At what biaxial strain in the (100) plane does the mean nearest-neighbour distance of RbK5S6 (Amm2) come to 2.647 Å, within 0.002 Å? Calculations with PBE in the unnamed code will settle this. The calculations are limited to a fixed set of settings, namely -4.5, -3, -1.5 and 0 %, and no values in between are available.

The first run, at -1.5 %, gives 2.672 Å.

The value so far is too high. Since stretching a crystal usually moves its atoms apart, the next setting should lie on the side this indicates, and so we take -4.5 %, which gives 2.648 Å.

That meets the tolerance, and we can stop after two runs.